Target: a Young's modulus of 344.4 GPa, within 10.0 GPa, among 9 crystals that contain hafnium. Each candidate is calculated separately with PET-OMat-S in UPET 0.3.1. Table: formation energy of the candidates, from earlier calculations.

```
candidate,structure,formation energy (eV/atom)
Zr3HfC4,Pm-3m,-0.936
HfTi5N6,P2/m,-1.777
HfVGe2,R-3m,-0.236
Hf2NbCN2,I4mm,-1.312
Ba2Mg3ZrHfCo2,Pm,0.125
HfSi5SnC5,P3m1,0.127
HfWN2,Imm2,-0.860
ZrHfSi2,P2_1/m,-0.878
HfTa2CrN4,P3m1,-0.827
```

Earlier results for crystals that contain hafnium show that those with a higher formation energy mostly have a lower Young's modulus. This guides the choice of candidates.

The search begins with Zr3HfC4, for which the calculated Young's modulus is 385.5 GPa.

This is too high, so a crystal with a higher formation energy is next: HfTa2CrN4, with a formation energy of -0.827 eV/atom. It gives 136.0 GPa.

This is too low, so a crystal with a lower formation energy is next: ZrHfSi2, with a formation energy of -0.878 eV/atom. It gives 220.9 GPa.

Search ended without a match. From the results obtained and the search rule, the wanted crystal should have a formation energy between -0.936 eV/atom and -0.878 eV/atom. No untried candidate falls in this interval. Closest result: Zr3HfC4, with 385.5 GPa.